Lattice parameter c as a selection criterion within crystals of space group P3m1 that contain arsenic

The aim is to find, among 11 crystals of space group P3m1 that contain arsenic, a crystal whose lattice parameter c is 10.685 Å to within 0.090 Å. The lattice parameter c was computed with LDA in ABINIT 10.8.3, one candidate at a time.

For all candidates, the mean atomic mass is already known. The values are given in the following table.

```
candidate   mean atomic mass (u)
Ga3AsP2                    57.67
B3Sb2As                    58.48
AlGa2As3                   65.20
Ga2InSbAs2                 87.64
AlInAs2                    72.91
AlIn2Sb2As                 95.84
Al3AsP2                    36.30
In3AsP2                    80.22
B3AsP2                     28.22
Ga2InAs2N                  69.69
Ga2InAs2P                  72.51
```

The choice is guided by earlier results for crystals of space group P3m1 that contain arsenic: those with a higher mean atomic mass mostly also have a larger lattice parameter c.

We started with Ga2InAs2P, which gives 9.876 Å. This is below the target, so we turned to Ga2InSbAs2, whose mean atomic mass of 87.64 u is higher. Its result is 10.229 Å. Since the result is too low, we moved to a higher mean atomic mass and calculated AlIn2Sb2As (95.84 u), obtaining 10.689 Å. With this result, the crystal is identified after three runs.